### Finding the pressure that gives BaSrZr2O6 (Fm-3m) a target lattice parameter a

This work finds, by PBE calculations with VASP 6.6.1, the pressure for which the lattice parameter a of BaSrZr2O6 (Fm-3m) equals 8.211 Å to within 0.020 Å. The accessible settings are limited to 0, 4, 8 and 16 GPa.

The first run, at 0 GPa, gives 8.403 Å. The value so far is too high. Since pressure usually shortens the lattice parameters, the next run uses 4 GPa and gives 8.333 Å. A straight line through the last two runs reaches the target near 11.0 GPa. The nearest available setting, 8 GPa, gives 8.271 Å. Moving further in the same direction, we run at 16 GPa and obtain 8.162 Å. For the target of 8.211 Å, the two neighbouring settings 8 GPa and 16 GPa give results on either side, both outside the tolerance. Closest among them is 16 GPa, with 8.162 Å. Drawing a straight line between the two results gives about 12.4 GPa.